The task is to find, among 11 crystals of three elements, one whose longitudinal speed of sound is 5.48 km/s to within 0.08 km/s. Each candidate is calculated in turn with PET-OMat-S in UPET.

We start from known values. The mean nearest-neighbour distance of each candidate has been calculated before, and the table shows the results.

```
candidate  structure  mean nearest-neighbour distance (Å)
HfTi2Te3       P-62c                                 2.83
Mg5Cd2Se7       Immm                                 2.77
Fe2Te3Se          Pm                                 2.48
Hf2GeSn          R3m                                 2.78
Mn4Sb3As       P-6m2                                 2.66
Ta6CN2         P-31c                                 2.17
CoRuSi4       P4/mmm                                 2.35
InCu6Sn        Fm-3m                                 2.73
ZnCdSe2       Pmc2_1                                 2.54
Al2SbAs         P3m1                                 2.55
Al2CoCu          R3m                                 2.49
```

Earlier calculations on crystals of three elements show that the longitudinal speed of sound mostly decreases as the mean nearest-neighbour distance increases. This rule, which we apply only to crystals of three elements, guides the choice.

1. A calculation for ZnCdSe2 comes first and yields 3.80 km/s.
2. We are below the target, so we move to Ta6CN2, with a smaller mean nearest-neighbour distance of 2.17 Å. Its result is 5.44 km/s.

The answer is Ta6CN2, at 5.44 km/s, found after two runs.